## Finding the biaxial strain in the (110) plane that gives Ba2TiSnO6 (P4/mmm) the wanted density

For Ba2TiSnO6 (P4/mmm), the density should come to 7.0 g/cm³, within 0.1 g/cm³, and the task is to find the biaxial strain in the (110) plane that does this. Calculations are made with PET-OMAD-S in UPET. Runs are possible only at the following settings: -3, -1.5, 0, +1.5 and +3 %.

At +3 % the result is 6.4 g/cm³.
The value so far is too low. Since stretching a crystal usually lowers its density, the next run moves to +1.5 %, which gives 6.6 g/cm³.
A straight line through the last two runs reaches the target at about −1.5 %. The nearest available setting is −1.5 %, which gives 6.8 g/cm³.
A linear estimate from the last two points puts the target near −4.5 %. I run at −3 %, the closest setting, and get 7.0 g/cm³.
This meets the target of 7.0 g/cm³ within the tolerance, which ends the search.